This search goes through 9 films that contain iron looking for a surface energy of 0.901 J/m² (tolerance 0.060 J/m²). Each candidate is calculated on its own, using PBEsol in VASP. Below is the mean nearest-neighbour distance per candidate, as found in earlier calculations.

```
candidate         crystal structure   film  mean nearest-neighbour distance (Å)
Fe2NiSi(110)                  F-43m  7.9 Å                                 2.37
FeRu2Sn(110)                Heusler  4.3 Å                                 2.51
FeCo3(001)                     C2/c  4.0 Å                                 2.38
FeSn2(101)                   I4/mcm  8.1 Å                                 2.57
FeRh(110)                 CsCl type  8.4 Å                                 2.53
CsFe2SiAs(100)                 I4mm  5.5 Å                                 2.55
Fe3NiB2(110)                   Fmm2  5.4 Å                                 2.04
FeCu(110)                    P4/mmm  7.0 Å                                 2.42
Fe2Ni2AsP(11-20)               R-3m  7.4 Å                                 2.22
```

Earlier results for films that contain iron show that those with a larger mean nearest-neighbour distance mostly have a lower surface energy, which helps pick the next candidate.

1. First candidate: FeRu2Sn(110), with a surface energy of 1.914 J/m².
2. Too high, so we chose FeSn2(101), with a larger mean nearest-neighbour distance of 2.57 Å. It gives 0.941 J/m².

That matches 0.901 J/m² within the tolerance, so this is our crystal.